For CdHgPCl (Pmm2), the biaxial strain in the (010) plane was sought at which the mean nearest-neighbour distance equals 2.523 Å, within 0.001 Å. The answer was obtained from PBE+D3(BJ) calculations in CP2K. No runs can be made at settings other than -2.4, -1.2, 0, +1.2 and +2.4 %.

The search was started at 0 %, where 2.529 Å was obtained. The run so far gave a value that is too high, and stretching a crystal usually moves its atoms apart. This points towards -1.2 %, which was run next and gave 2.523 Å. This agrees with the target of 2.523 Å within the tolerance. In total, two runs were made.